Target minimum direct gap of MoSe2 (P6_3/mmc): search over the number of layers

At which number of layers does MoSe2 (P6_3/mmc) reach a minimum direct gap of 2.123 eV, within 0.005 eV? This is answered with HSE06@PBE calculations in GPAW 26.7.0. The structures were not relaxed with the method used here but with rev-vdW-DF2. Only the settings 1, 2, 3 and 4 layers are available for calculation.

The search starts at 4 layers, which gives 2.033 eV.

A value that is too low at the end of the range leaves only one direction open. This was the case for the first run. The next run used 3 layers. The calculation gave 2.044 eV.

A larger step in the same direction is needed. The run at 2 layers gives 2.069 eV.

The change was in the right direction but too small. A run further on, at 1 layer, gives 2.126 eV.

The target is met within the tolerance. The search ends with this run.